For Sc3Al4GaN8 (Cm), we seek the biaxial strain in the (010) plane that brings the density to 3.66 g/cm³, allowing a deviation of 0.01 g/cm³. The values come from VASP calculations with HSE06. Calculations are available at -2, -1, 0, +1 and +2 % and at no other settings.

The search opens with a run at 0 %, which gives 3.71 g/cm³. With the current result too high, the next step follows from the fact that stretching a crystal usually lowers its density. That step is +1 %, and its value is 3.66 g/cm³. That is close enough to the target of 3.66 g/cm³, so no further run is needed.